At which pressure does the minimum direct gap of BaHfGa2O6 (I-42m) reach 2.87 eV, within 0.02 eV? We answered this with calculations using PBEsol in SIESTA. Calculations are available only at 0, 1.5, 3, 4.5 and 6 GPa, so the answer is limited to these settings.

We started at 0 GPa, which gives 2.57 eV. With the first run at an extreme setting giving too low a value, there was only one way to go, and 3 GPa was run next, giving 2.77 eV. From a straight line through the two latest points, the target should lie at about 4.5 GPa. The closest setting, 4.5 GPa, gives 2.86 eV. This lies within the tolerance around the target of 2.87 eV, so the search ends after three runs.